Picking one of the crystals that contain barium by its formation energy

The search runs over 12 crystals that contain barium. The target formation energy is -0.44 eV/atom, within 0.10 eV/atom. One candidate at a time gets an r2SCAN calculation in VASP.

We start from what earlier calculations give us. That is the mean nearest-neighbour distance of every candidate, listed below.

| candidate | structure | mean nearest-neighbour distance (Å) |
|---|---|---|
| BaRh2Bi2 | I4/mmm | 2.88 |
| BaCd3O4 | Cmmm | 2.30 |
| BaSrPb2O6 | P4mm | 2.28 |
| CsBaI3 | Cmcm | 3.52 |
| Ba2TiSnO6 | Pmm2 | 2.14 |
| Ba4BiPS | I4mm | 3.11 |
| Ba4ZrHf2TiO12 | P4/mmm | 2.21 |
| Ba2ScNbO6 | Amm2 | 2.14 |
| Ba3WS6 | Fm-3m | 2.69 |
| BaCaZrHfO6 | F-43m | 2.23 |
| BaZn2AsP | P4mm | 2.61 |
| Ba3Ni | Cmmm | 3.07 |

Among crystals that contain barium, earlier results link the two properties. A larger mean nearest-neighbour distance mostly comes with a higher formation energy. That guides the next choice. The first candidate is Ba2TiSnO6. Its formation energy comes out at -2.98 eV/atom. Too low. We move to Ba3Ni, whose mean nearest-neighbour distance is larger at 3.07 Å. That gives 0.07 eV/atom. A linear estimate from the last two points says the mean nearest-neighbour distance should be about 2.91 Å. The closest remaining candidate is BaRh2Bi2, with 2.88 Å. Its result is -0.47 eV/atom. That result falls inside the tolerance. The search ends here with this crystal, after three runs.